Using r2SCAN in the unnamed code, we seek the biaxial strain in the (001) plane for which the minimum direct gap of Na2CO3 (C2/m) comes to 4.912 eV, allowing a tolerance of 0.006 eV. Runs were possible at -1.5, 0, +1.5 and +3 % and at no other settings, which limits the question to these points.

The first run, at 0 %, gives 4.883 eV.
The value is too low. Because one run cannot indicate the direction, a second one at -1.5 % is needed, and it gives 4.912 eV.
This meets the target of 4.912 eV within the tolerance, and the search stops.